**Finding the strain along [1-100] under uniaxial stress at which Ba3NaBiO6 (R-3c) reaches the wanted uniaxial stress**

The task was to find, by calculation with LDA in VASP, the strain along [1-100] under uniaxial stress at which Ba3NaBiO6 (R-3c) has a uniaxial stress of 1.702 GPa within 0.200 GPa. I should say that runs are possible at -2, -1, +1 and +2 % and at nothing in between.

At -2 %, the first calculation gave -2.305 GPa. The value so far is too low. Since more stretching needs more tensile stress, the next setting belongs on the side that corrects this, so I tried +1 %, which gives 1.113 GPa.

That is an improvement, but not yet enough, so the next setting was +2 %, further in the same direction. It gave 2.182 GPa. The two neighbouring settings +1 % and +2 % give results on either side of 1.702 GPa, and neither is within the tolerance. The better of them is +2 %, with 2.182 GPa. A straight line between the two results meets the target at about +1.6 %, which falls between the available settings.